**Candidates from crystals that contain calcium with a prescribed density**

This section describes a search among 13 crystals that contain calcium for a density of 3.5 g/cm³ (tolerance 0.1 g/cm³). Candidates were calculated sequentially with PBEsol+D3 in SIESTA. The following table gives the known mean atomic mass for every candidate.

| candidate | structure | mean atomic mass (u) |
|---|---|---|
| CaGaSiH | P3m1 | 34.72 |
| CaSe2 | I4/mmm | 66.01 |
| CaF2 | rutile | 26.02 |
| Ca2MgHgI2N2 | Cmm2 | 73.36 |
| SrCaO4 | I422 | 31.95 |
| CaF2 | fluorite | 26.02 |
| CaH2 | fluorite | 14.03 |
| Ca2MgCdI2N2 | Cmm2 | 62.34 |
| CaCO3 | R-3c | 20.02 |
| Ca2AsI | R-3m | 70.49 |
| Ca2AsBr | R-3m | 58.75 |
| CaF2 | Pnnm | 26.02 |
| CaMgS2 | P4/mmm | 32.13 |

Earlier results for crystals that contain calcium show that those with a higher mean atomic mass mostly have a higher density, and this trend was used to guide the choice of candidates.

The calculation for CaF2 (Pnnm), the first candidate, gives 2.8 g/cm³.

Being below the target, this result points to a higher mean atomic mass. CaGaSiH, with 34.72 u, was therefore calculated next and gives 3.5 g/cm³.

This crystal meets the requirement, and no further candidates were examined.